This search looked for the biaxial strain in the (001) plane at which LiH (rock salt) had an in-plane stress of 0.92 GPa, within 0.20 GPa. All runs used PBEsol in VASP. Calculations were possible only at -2, -1, +1 and +2 %, so the search was restricted to these settings.

We started at −2 %, which gave −2.23 GPa. The value at that point was too low. Since more stretching needs more tensile stress, the next run used −1 %, which gave −1.06 GPa. From the last two runs, a linear estimate placed the target near +0.7 %. We used the closest available setting, +1 %, and obtained 0.95 GPa. This was close enough to the target, and we stopped the search at that point.